This section describes a search among 14 crystals that contain sulfur for an effective electron mass of 0.15 mₑ (tolerance 0.02 mₑ). Candidates were calculated sequentially with LDA in CP2K 2026.2. The structures employed here were taken from earlier relaxations performed with PBE+D3(BJ). The following table lists, for each candidate, the band gap established in earlier calculations.

```
candidate           band gap (eV)
As4Se2S2Br3Cl (Pm)           1.05
SbAsS3 (Pmn2_1)              0.93
SbAs7S12 (Pm)                0.76
SbSI (Pnma)                  1.42
GaInS2 (P-3m1)               0.67
Bi2Sb2Te3S3 (Cm)             0.37
MoS2 (R3m)                   0.73
BiSbTe2S (R3m)               0.53
As4Se2S2BrCl3 (Pm)           1.11
ScHS2 (Cmc2_1)               0.95
Sb8SeS11 (Pm)                0.98
Sb7AsS12 (Pm)                0.96
AlPSe2S2 (P-4)               1.45
GaInSeS (Pm)                 0.45
```

Previous results for crystals that contain sulfur show a general tendency for the effective electron mass to be larger when the band gap is larger, and candidates were chosen with this in mind.

The calculation for SbAs7S12, the first candidate, gives 0.36 mₑ.

Being above the target, this result points to a smaller band gap. Bi2Sb2Te3S3, with 0.37 eV, was therefore calculated next and gives 0.16 mₑ.

This is the crystal sought, identified after two runs.